Selecting from crystals that contain zirconium by maximum zone-centre phonon frequency without LO shift

This entry records a search among 11 crystals that contain zirconium for one with a maximum zone-centre phonon frequency without LO shift of 562 cm⁻¹, within 20 cm⁻¹. Candidates are calculated one after another with PET-OMat-S, using UPET 0.3.1. The volume per atom of each candidate, known from earlier calculations, is listed below.

\begin{tabular}{lrr}
\hline
candidate & structure & volume per atom (Å³) \\
\hline
Zr6TiN7 & R-3m & 11.78 \\
ZrNiGe2 & P4/nmm & 16.34 \\
Zr3Co3SiGe2 & P-6 & 15.34 \\
Zr2Nb3C2N3 & R3m & 11.69 \\
ZrCo6SiGe5 & P6mm & 13.08 \\
ZrWSe5 & I4mm & 41.34 \\
Zr3Hf2MoN6 & Cm & 11.59 \\
ZrMo3N4 & Cmmm & 10.56 \\
Sc5ZrN6 & C2/m & 11.61 \\
ZrCoAs & half-Heusler & 16.57 \\
ZrTaNb2Si8 & C222 & 15.19 \\
\hline
\end{tabular}

Earlier results for crystals that contain zirconium show that those with a larger volume per atom mostly have a lower maximum zone-centre phonon frequency without LO shift, which guides the choice of candidate.

1. First, ZrCoAs is calculated: 246 cm⁻¹.
2. The value is below the target. The next candidate has a smaller volume per atom: ZrMo3N4, at 10.56 Å³, which gives 559 cm⁻¹.

This is the crystal that matches 562 cm⁻¹, so the search finishes here.